Finding the biaxial strain in the (100) plane at which TbGa5Co (P4/mmm) reaches a set mean nearest-neighbour distance

At which biaxial strain in the (100) plane does the mean nearest-neighbour distance of TbGa5Co (P4/mmm) reach 2.6539 Å, within 0.0010 Å? I answer this with PET-OMat-S calculations in UPET 0.3.1. Calculations can be run at 0, +1.2, +2.4 and +3.6 %, but not at values in between or beyond these.

My first run is at 0 % and gives 2.6293 Å.

At this point the result was too low. It is known that stretching a crystal usually moves its atoms apart, so the next run used +2.4 % and gave 2.6460 Å.

A linear estimate from the last two runs puts the target near +3.5 %, so I run at +3.6 %, the closest setting available. It gives 2.6539 Å.

This result is close enough to the target of 2.6539 Å, and I end the search after three runs.